Searching crystals that contain selenium for a given maximum zone-centre phonon frequency without LO shift

Problem: 9 crystals that contain selenium are candidates for a maximum zone-centre phonon frequency without LO shift of 180.0 cm⁻¹, within 5.0 cm⁻¹. We calculate them one by one with PBE+D4 in VASP.

From earlier calculations, the candidates have the following values of volume per atom.

<table>
<tr><th>candidate</th><th>volume per atom (Å³)</th></tr>
<tr><td>In2TeSe (R3m)</td><td>32.12</td></tr>
<tr><td>ZnCdSe2 (P3m1)</td><td>25.64</td></tr>
<tr><td>Al2SeS (P-6m2)</td><td>22.84</td></tr>
<tr><td>HgSe (zinc blende)</td><td>29.55</td></tr>
<tr><td>Bi2Se3 (R-3m)</td><td>28.14</td></tr>
<tr><td>Cd2TeSe (P-4m2)</td><td>31.54</td></tr>
<tr><td>In2SeS (P-6m2)</td><td>27.60</td></tr>
<tr><td>GaInSe3 (R3m)</td><td>25.28</td></tr>
<tr><td>Zn2TeSe (P-4m2)</td><td>25.41</td></tr>
</table>

Use the trend found earlier for crystals that contain selenium: a larger volume per atom mostly means a lower maximum zone-centre phonon frequency without LO shift.

We start with Zn2TeSe: 196.0 cm⁻¹. This is too high, so a crystal with a larger volume per atom comes next: In2SeS, with a volume per atom of 27.60 Å³. It gives 273.4 cm⁻¹. Against the rule of thumb, In2SeS lands further from the target. Clearly volume per atom alone does not decide, and we continue. To bring the value down, we choose a larger volume per atom. HgSe has 29.55 Å³ and gives 123.2 cm⁻¹. A linear estimate places the target at about 28.81 Å³ in volume per atom. Of the remaining crystals, Bi2Se3 (28.14 Å³) is nearest. Result: 180.6 cm⁻¹. Its value matches 180.0 cm⁻¹ within the tolerance, so this is the crystal looked for.